## Finding the biaxial strain in the (010) plane that sets the mean nearest-neighbour distance of Nb4AsP3 (C2)

For Nb4AsP3 (C2), the biaxial strain in the (010) plane is changed until the mean nearest-neighbour distance is 2.563 Å, within 0.002 Å. All runs are done with PET-MAD-S 1.6 in UPET. Only the values -2, -1, 0, +1 and +2 % can be sampled in the calculations.

The starting point is 0 %. It gives 2.547 Å. The value is too low at this point. We moved to +2 %, since stretching a crystal usually moves its atoms apart. The new value is 2.563 Å. The value is within the tolerance. No further runs are needed. The search took two runs.